The goal is a crystal with a mean nearest-neighbour distance of 1.9736 Å, within 0.0200 Å, from a pool of 11 crystals of space group I-4m2. Calculations with SevenNet-0, run in SevenNet 0.13.0, check the candidates one by one.

For each candidate, the table below gives its mean atomic mass, which is known beforehand.

```
candidate,mean atomic mass (u)
Ge5SnPb4,131.1
PbSb2Te4,137.3
Au2PdPbO4,96.4
Si5Ge,35.5
Sc3Ge2N3O4,32.2
CsLiAu2Cl6,74.6
Al3Sb2P,59.2
ScGeSbSe4,79.3
In2BAs2P,70.2
Cd5TeSe2S2,91.2
AlGa2Sb2As,80.8
```

Within crystals of space group I-4m2, earlier results link a higher mean atomic mass to a larger mean nearest-neighbour distance in most cases. That link steers the choice.

Calculated first, PbSb2Te4 yields a mean nearest-neighbour distance of 3.0735 Å. Since the result is too high, the search turns to Sc3Ge2N3O4, whose mean atomic mass is lower at 32.2 u. Its result is 1.9757 Å. The value lies within the tolerance, which makes this crystal the answer to the search.